I wanted one of 8 crystals of space group P-6m2 that contain fluorine with a refractive index of 1.55, within 0.01. The candidates were calculated one by one with PBEsol in VASP 6.6.1. Earlier calculations give the following minimum direct gap for the candidates:

| candidate | minimum direct gap (eV) |
|---|---|
| Mg2ScSe3F | 1.50 |
| CsCdCO3F | 1.40 |
| KCaCO3F | 4.39 |
| KSrCO3F | 4.16 |
| NaSrCO3F | 3.56 |
| NaCdCO3F | 2.10 |
| KSrGeO3F | 2.73 |
| KSrSiO3F | 2.92 |

Among crystals of space group P-6m2 that contain fluorine, the earlier data show minimum direct gap and refractive index mostly moving in opposite directions: a larger minimum direct gap usually means a lower refractive index. The choice of candidates follows that.

The first calculation is for NaCdCO3F. It gives 1.65.

That's too high, so next is a crystal with a larger minimum direct gap: KSrGeO3F, at 2.73 eV. It gives 1.63.

Too high. Moving to a larger minimum direct gap, the next candidate is KSrSiO3F (2.92 eV), which gives 1.57.

Since the result is above the target, I picked a crystal with a larger minimum direct gap, KSrCO3F with 4.16 eV, and got 1.54.

It's within the tolerance, so this is the one. Total: four runs.